Let's search 9 crystals that contain aluminium for one whose formation energy comes to -0.5387 eV/atom, within 0.0300 eV/atom, calculating one candidate at a time with r2SCAN in VASP. The table below lists the mean nearest-neighbour distance of each candidate, known from earlier calculations.

| candidate | structure | mean nearest-neighbour distance (Å) |
|---|---|---|
| Al2InAs3 | P3m1 | 2.48 |
| TaNb2Al2W3 | C2 | 2.60 |
| ScAl2 | cubic Laves | 2.82 |
| AlIn4As3P2 | Cm | 2.52 |
| Al3GaP4 | Cm | 2.37 |
| Al2RhRu | Heusler | 2.58 |
| Al3AsP2 | P3m1 | 2.38 |
| Al3GaBiAs3 | R3m | 2.49 |
| LuYAl2O6 | I-42m | 1.96 |

So for crystals that contain aluminium, earlier results say the mean nearest-neighbour distance and the formation energy mostly rise together. A larger mean nearest-neighbour distance tends to mean a higher formation energy, and we pick on that basis. Our first calculation is for Al3GaBiAs3, which comes to -0.3721 eV/atom. The result exceeds the target, and the search turns to a smaller mean nearest-neighbour distance. The choice is Al2InAs3, at 2.48 Å, which yields -0.5273 eV/atom. Here we have it: this crystal is the one we wanted.